**Finding a target change in volume per atom among indium-doped crystals**

The task here is to find, among 10 indium-doped crystals, a crystal whose change in volume per atom is 0.71 % within 0.09 %. Each candidate is calculated in turn with PBEsol in VASP 6.6.1.

The following table gives the distance to the site's neighbours for each candidate. All values come from earlier calculations.

```
candidate    crystal structure                      defect  mean distance to neighbours (Å)
SiSn5                    P-3m1  In-doped, cell of 36 atoms                           2.7119
MgHgTeSe                   R3m  In-doped, cell of 28 atoms                           2.7323
Nb3Al                    Pm-3n  In-doped, cell of 32 atoms                           2.9452
Al6As5P                   P3m1  In-doped, cell of 36 atoms                           2.5957
NbSiC2                     R3m  In-doped, cell of 28 atoms                           2.2294
Sc3Ta3Al2N2               Amm2  In-doped, cell of 30 atoms                           2.9899
Al3Ga3As4P2               P3m1  In-doped, cell of 36 atoms                           2.5661
BaSnF6                     R-3  In-doped, cell of 32 atoms                           2.0633
TiGeO4                    Cmmm  In-doped, cell of 24 atoms                           2.1130
GaP                   wurtzite  In-doped, cell of 36 atoms                           2.4970
```

Among indium-doped crystals, a larger distance to the site's neighbours mostly goes with a smaller change in volume per atom, as earlier results show. This tells us which candidates to try first. Starting with In-doped NbSiC2, we obtain a change in volume per atom of 3.00 %. We are above the target, so a crystal with a larger distance to the site's neighbours comes next. For In-doped MgHgTeSe, with 2.7323 Å, the value is 0.75 %. This is close enough to the target of 0.71 %, so this is the crystal we set out to find.